# Adjustment of share of Sn replaced by Si to reach a set volume per atom for GeSn (Fmmm)

The question was at which share of Sn replaced by Si the volume per atom of GeSn (Fmmm) would be 18.05 Å³, with a tolerance of 0.40 Å³. It was answered by runs with PBE in the unnamed plane-wave code. Calculations could be carried out only at 0, 25, 50, 75 and 100 %.

Starting at 50 %, the calculation returned 20.82 Å³. The value lay above the target. Since a single run gave no direction, a second was made at 75 %, giving 19.06 Å³. The straight line through the two most recent results crossed the target near 89 %. At 100 %, the nearest available setting, the result was 17.21 Å³. 75 % and 100 % were neighbouring settings, and the target of 18.05 Å³ lay between their results, but neither result was within the tolerance. The closer one came from 100 %, with 17.21 Å³. A straight line between the two results reached 18.05 Å³ at about 89 %.